In this example, runs with PBEsol in SIESTA 5.4.2 are made at different settings of biaxial strain in the (0001) plane until the in-plane stress of NaRhO2 (R-3m) lies within 1.000 GPa of −7.609 GPa. Runs can be carried out at -3, -1.5, +1.5 and +3 %, and at no other setting.

We begin at +1.5 %, which yields 4.462 GPa. So far the value is too high. It is known that more stretching needs more tensile stress. The search therefore moves to −1.5 %, with the result −4.696 GPa. The last two results, joined by a straight line, meet the target at about −2.5 %. At −3 %, the available setting closest to this, the result is −9.458 GPa. No setting meets the target. The target of −7.609 GPa lies between the results for −3 % and −1.5 %, which are neighbouring settings, but neither result is within the tolerance. The closest is −3 %, with −9.458 GPa. A straight line between the two results reaches −7.609 GPa at about −2.4 %.